A formation energy of -1.412 eV/atom, within 0.060 eV/atom, was sought among 12 crystals of space group P-31m by calculating one candidate at a time with PBEsol in Quantum ESPRESSO. The candidates are listed below together with their mean nearest-neighbour distance, as determined in earlier calculations.

| candidate | mean nearest-neighbour distance (Å) |
|---|---|
| ScGaCu2O4 | 1.88 |
| CrAs2O6 | 1.92 |
| Nb2PbO6 | 2.05 |
| GeSb2O6 | 2.05 |
| CdSn2Cl6 | 2.68 |
| La10Sn6ICl | 3.22 |
| CuAuSn2 | 2.68 |
| Zr10Ge7 | 2.72 |
| PbSb2O6 | 2.07 |
| V2N | 1.97 |
| CdP2O6 | 1.77 |
| AuPdSn2 | 2.77 |

Earlier results for crystals of space group P-31m show that those with a larger mean nearest-neighbour distance mostly have a higher formation energy. This relation was used to guide the choice of candidates.

1. The search was begun with Zr10Ge7, for which -0.898 eV/atom was obtained.
2. A crystal with a smaller mean nearest-neighbour distance was needed after this high value, and PbSb2O6, at 2.07 Å, was calculated, giving -1.444 eV/atom.

Since the result corresponds to the target of -1.412 eV/atom, this crystal was taken as the one sought.